Finding the biaxial strain in the (0001) plane that gives GaN (wurtzite) a chosen volume per atom

We want the volume per atom of GaN (wurtzite) at 11.65 Å³, within 0.03 Å³. Calculations with Stillinger-Weber in LAMMPS 22 Jul 2025 tell us which biaxial strain in the (0001) plane achieves this. We treat the settings as a discrete list: -2, -1, 0, +1 and +2 %. A run at any value outside this list is not possible.

We start with 0 % and obtain 11.48 Å³. The value so far is too low. Since stretching a crystal usually gives it more volume, we move to +2 %, which gives 11.79 Å³. A straight line through the last two runs reaches the target at about +1.1 %. The nearest available setting is +1 %, which gives 11.64 Å³. We are now within the tolerance, so no further run is needed. The search takes three runs in total.